A series of r2SCAN calculations in the unnamed plane-wave code was undertaken to establish the biaxial strain in the plane normal to [001] at which the energy above the undeformed crystal of BeS (zinc blende) lies within 0.5 meV/atom of 1.9 meV/atom. The available settings are limited to +0.5, +1, +1.5, +2, +2.5 and +3 %, and calculations at intermediate values are not possible.

The initial run was made at +2.5 % and produced 9.5 meV/atom. The value obtained so far is too high. Since the energy rises as the crystal is deformed further, the next run was made at +1.5 %, which gives 3.5 meV/atom. The last step went in the right direction but not far enough, so the next run was made further on, at +1 %. It gave 1.6 meV/atom. The search is therefore complete, having required three runs in total.